**Finding the pressure that gives Mo (bcc) a chosen density**

The question here is at which pressure the density of Mo (bcc) reaches 10.388 g/cm³, within 0.010 g/cm³. We answer it with PBEsol calculations in VASP. Keep in mind that runs are possible only at 0, 2.5, 5 and 7.5 GPa, and at no other setting.

Starting at 7.5 GPa, we get 10.648 g/cm³.
The result is too high. It helps to recall that pressure raises the density. Following that, we try 5 GPa, which gives 10.562 g/cm³.
A straight line through the two most recent points crosses the target at about −0.1 GPa. Running at the nearest setting, 0 GPa, gives 10.384 g/cm³.
That is within the tolerance of the target, so the search ends here.